At which pressure does Sn (hcp) have a mean nearest-neighbour distance of 3.2906 Å, within 0.0040 Å? The calculations below, done with PBE in VASP, answer this. The available settings for runs are 0, 1.5, 3 and 4.5 GPa, and no others.

At 0 GPa, the first run gives 3.3586 Å.

The value so far is too high. Since pressure usually brings the atoms closer together, the next run was 3 GPa, which gave 3.3124 Å.

Drawing a straight line through the last two results puts the target near 4.4 GPa. I ran the nearest setting, 4.5 GPa, and got 3.2881 Å.

This meets the target of 3.2906 Å within the tolerance, and the search stops after three runs.